Goal: find the biaxial strain in the (001) plane at which the minimum direct gap of Ba2TaAlO6 (P4/mmm) reaches 3.08 eV, within 0.01 eV. Calculations with HSE06@PBE in GPAW answer this. Structures were relaxed beforehand with PBEsol. The settings open to us are limited to -2, -1, 0, +1 and +2 %.

Run one is at -1 % and gives 3.21 eV. Too high. With one point the direction is unknown, so the next run is at 0 %, giving 3.14 eV. By a straight line through the last two points, the target lies at about +0.9 %. The run at +1 %, the closest setting available, gives 3.08 eV. Target reached within the tolerance after three runs, so no further runs are needed.

All runs above, in order of execution:

```
strain (%)  minimum direct gap (eV)
-1                             3.21
0                              3.14
1                              3.08
```